The aim is to find the pressure for which MgZnCd2O4 (Cm) has a volume per atom of 12.87 Å³, with a tolerance of 0.20 Å³. Each run is a calculation with PET-OMAD-S in UPET. Keep in mind that runs exist for 0, 5, 10, 15 and 20 GPa only.

Starting at 0 GPa, we obtain 13.91 Å³.

The value so far is too high. Since pressure lowers the volume per atom, the next run moves to 10 GPa, which gives 12.86 Å³.

The result lies within the tolerance, and no further runs are needed.